Finding the biaxial strain in the (0001) plane that gives Al2GaN3 (P3m1) the volume per atom we want

This example shows how to search for the biaxial strain in the (0001) plane that brings the volume per atom of Al2GaN3 (P3m1) to 11.42 Å³, within 0.02 Å³. Each run is a CHGNet 0.3.0 calculation in the chgnet package. You cannot pick any setting you like, though. A run can be carried out at 0, +1, +2 and +3 % only.

Starting at 0 %, we obtain 10.98 Å³. So far the value is too low. Since stretching a crystal usually gives it more volume, the next setting to try is +1 %, which gives 11.12 Å³. A linear estimate from the last two runs points to about +3.1 %. The nearest setting we can use is +3 %, and it gives 11.41 Å³. The result is close enough to the target value of 11.42 Å³, so no further runs are needed.